# Searching among crystals of space group C2/m for a given density

The task is to find which of 15 crystals of space group C2/m has a density of 3.7 g/cm³, within 0.2 g/cm³. The density is calculated with PBE+D4 in CP2K 2026.2, one candidate at a time.

The following table lists the known mean atomic mass of every candidate.

\begin{tabular}{lr}
\hline
candidate & mean atomic mass (u) \\
\hline
AuBiCl4 & 91.29 \\
AgBiCl4 & 76.44 \\
As2S3 & 49.20 \\
AgPH2O2 & 28.81 \\
BaBiO3 & 78.86 \\
Sb2S3 & 67.94 \\
NaLiCO3 & 14.99 \\
CaMgCl4 & 34.36 \\
LiPH2O2 & 11.99 \\
GaInO3 & 46.51 \\
LiBiCl4 & 59.62 \\
InCuTe2 & 108.39 \\
CuBiCl4 & 69.05 \\
NaLi2Bi3S6 & 71.35 \\
In3Cu5O4 & 60.52 \\
\hline
\end{tabular}

Within crystals of space group C2/m, earlier results show a higher mean atomic mass mostly paired with a higher density, and this is what guides the choice here.

First we calculate BaBiO3, which gives 7.6 g/cm³. This is too high, so the next candidate should have a lower mean atomic mass: NaLiCO3, with a mean atomic mass of 14.99 u. It gives 2.3 g/cm³. A linear estimate from the last two results places the target near a mean atomic mass of 31.86 u. The closest candidate left is CaMgCl4, with 34.36 u. It yields 2.3 g/cm³. Since the value is too low, the next candidate is LiBiCl4, with a higher mean atomic mass of 59.62 u. Its result is 3.8 g/cm³. Its result lies within the tolerance of the target, so this is the crystal sought, found after four runs.